Calculations with PBEsol in VASP 6.6.1 were run to find the pressure that brought the linear thermal expansion coefficient at 300 K of ScSb (rock salt) to 11.05 ×10⁻⁶/K within 0.10 ×10⁻⁶/K. No runs could be made outside the settings 0, 1.5, 3 and 4.5 GPa.

At 4.5 GPa, the initial run yielded 8.61 ×10⁻⁶/K.

Since the first run was already at the limit of the range and gave too low a value, the remaining settings all lay in one direction. 3 GPa was selected next. Result: 9.26 ×10⁻⁶/K.

By linear estimate from the two latest runs, the target lay near -1.1 GPa. The next run used 0 GPa and gave 11.03 ×10⁻⁶/K.

This satisfied the target value, 11.05 ×10⁻⁶/K, within the tolerance. The search was stopped after three runs.